Which biaxial strain in the (001) plane gives AlP (zinc blende) an in-plane stress of -2.7 GPa, to a tolerance of 0.3 GPa? Runs with PBEsol in VASP 6.6.1 settle the question. Only the settings -2, -1, +1 and +2 % may be used for the runs.

The search begins at +1 %, which gives 1.2 GPa. It is known that more stretching needs more tensile stress. With the current value too high, the appropriate next setting is therefore -1 %, giving -1.3 GPa. A straight line through the last two runs reaches the target at about -2.1 %. The nearest available setting, -2 %, gives -2.7 GPa. That result lies within the tolerance, and the search is complete.